# Selection of sheets that contain indium by ionisation energy

The task is to identify which of 13 sheets that contain indium has an ionisation energy of 6.15 eV, within 0.08 eV. The ionisation energy is calculated for one candidate at a time with PBE+D3(BJ) in Quantum ESPRESSO 7.5. The candidates and their band gap, as obtained in earlier calculations, are listed in the table below.

| candidate | form | band gap (eV) |
|---|---|---|
| In2S3 | 2 layers | 0.8 |
| In2NCl | single layer | 1.0 |
| LiInI2Br2 | 2 layers | 1.6 |
| In3Se2S | 2 layers | 1.2 |
| In2Cd2O5 | 2 layers | 0.7 |
| InClO | 2 layers | 2.5 |
| MgIn2Se4 | 2 layers | 0.6 |
| In2PBr | single layer | 0.3 |
| InSe | parallel, Se over a hollow | 1.0 |
| InBiSe3 | single layer | 0.6 |
| InCuP2Se6 | 2 layers | 0.8 |
| InAgCl4 | single layer | 2.0 |
| InS | turned 180°, S over S | 1.5 |

For sheets that contain indium, earlier results indicate that the ionisation energy is mostly higher where the band gap is larger. This trend is used to select the next candidate. For In3Se2S, the first candidate, the calculated ionisation energy is 5.77 eV. To raise the result, the next crystal has a larger band gap: InS, at 1.5 eV. Its calculation gives 6.20 eV. This crystal matches the target of 6.15 eV within the tolerance. The search ends after two runs.